Goal: find the biaxial strain in the (001) plane at which the minimum direct gap of Ge7SnSe6S2 (Pm) is 0.775 eV, give or take 0.010 eV. The calculations are done with rev-vdW-DF2 in VASP 6.6.1. The available settings are -1.6, -0.8, 0 and +0.8 %, and no others can be run.

Starting at 0 %, we get 0.846 eV. The value is too high, but one run does not show the direction. We try -1.6 % next and get 0.655 eV. Drawing a straight line through the last two results puts the target near -0.59 %. We run the closest setting, -0.8 %, and get 0.773 eV. With that, the result is inside the tolerance and no further runs are needed.